# Setting the strain normal to the plane of ZnHgS2 (P3m1) by variation of biaxial strain in the (0001) plane

Task: find the biaxial strain in the (0001) plane at which ZnHgS2 (P3m1) has a strain normal to the plane of 1.6 % (tolerance 0.2 %). Calculations are run with Stillinger-Weber in LAMMPS. The available settings are limited to -1.6, -0.8, +0.8 and +1.6 %.

A first run at +0.8 % gives −0.8 %. Result so far: too low. It is known that a crystal that is stretched in a plane usually gets thinner across it. Accordingly, −0.8 % was run next and gave 0.8 %. The linear estimate is about −1.60 %. Nearest setting: −1.6 %. Result: 1.6 %. This falls within the tolerance, so no further settings were tried.

The runs are summarised in the following table, in order of execution.

| strain (%) | normal strain (%) |
|---|---|
| 0.8 | −0.8 |
| −0.8 | 0.8 |
| −1.6 | 1.6 |